Sc3In2N5 (I4/mmm): share of In replaced by Al required for a specified mean nearest-neighbour distance

Calculations with PET-OMat-S in UPET are used to find the share of In replaced by Al at which Sc3In2N5 (I4/mmm) has a mean nearest-neighbour distance of 2.119 Å, within 0.005 Å. Only the settings 0, 25, 50, 75 and 100 % are supported for runs.

A first calculation at 75 % gives 2.134 Å. With one result too high and no direction known, the next run goes to 100 %. It gives 2.122 Å. This is within the tolerance of the target, and the search ends after two runs.